Suppose we need AlGaIn4As6 (Cm) with a strain normal to the plane of 0.60 %, within 0.10 %. Which biaxial strain in the (001) plane achieves this? Calculations with PBEsol in VASP 6.6.1 will tell. Calculations are available only at the following settings: -1.6, -0.8, +0.8 and +1.6 %.

Starting at +0.8 %, the calculation yields -0.55 %. So far the result is too low. We know that a crystal that is stretched in a plane usually gets thinner across it. Following that, the next run uses -0.8 % and yields 0.55 %. That value lies close enough to the target of 0.60 %, and the search stops after two runs.